The 13 nickel-doped crystals that contain oxygen are searched for a change in volume per atom of −2.4 %, within 0.1 %, by calculating one candidate at a time with PBE in Quantum ESPRESSO. Values of distance to the site's neighbours for the candidates, taken from earlier calculations:

| candidate | crystal structure | defect | mean distance to neighbours (Å) |
|---|---|---|---|
| SrSnO3 | cubic perovskite | Ni-doped, cell of 40 atoms | 1.95 |
| NaFeO2 | C2/m | Ni-doped, cell of 32 atoms | 2.10 |
| VCrO3 | R32 | Ni-doped, cell of 40 atoms | 2.07 |
| Cu2S3O12 | R-3 | Ni-doped, cell of 34 atoms | 1.94 |
| MgZnO2 | R3m | Ni-doped, cell of 28 atoms | 2.00 |
| MgZn2O3 | Cm | Ni-doped, cell of 36 atoms | 2.00 |
| Sr2ZrTiO6 | I4/m | Ni-doped, cell of 40 atoms | 1.93 |
| GaCuO2 | P6_3/mmc | Ni-doped, cell of 32 atoms | 1.88 |
| Mg3Zn2CdO6 | P3m1 | Ni-doped, cell of 36 atoms | 1.99 |
| SrHfO3 | I4/mcm | Ni-doped, cell of 40 atoms | 1.97 |
| LaCrO3 | R-3c | Ni-doped, cell of 30 atoms | 2.05 |
| TiFeO3 | R3c | Ni-doped, cell of 40 atoms | 2.08 |
| BaZrO3 | cubic perovskite | Ni-doped, cell of 35 atoms | 1.99 |

In earlier results for nickel-doped crystals that contain oxygen, the change in volume per atom is mostly larger where the distance to the site's neighbours is larger. Candidates are chosen accordingly.

The search starts with Ni-doped TiFeO3, whose change in volume per atom comes out as −0.1 %. The result is too high, so Ni-doped SrHfO3 follows, with a smaller distance to the site's neighbours of 1.97 Å. It yields −2.4 %. With the result inside the tolerance of the target, this crystal is the one sought. The search took two runs.